At which share of In replaced by Ga does the Young's modulus of InP (zinc blende) reach 121 GPa, to within 3 GPa? Calculations with LDA in CP2K answer this. The choice is restricted to 0, 25, 50, 75 and 100 %.

Starting at 50 %, the value comes out at 109 GPa.
This falls short, but a single run gives no direction. A second run, at 25 %, gives 97 GPa.
Drawing a straight line through the last two results puts the target near 75 %. At 75 %, the nearest available, the value is 122 GPa.
The result is within the tolerance. The search is complete after three runs.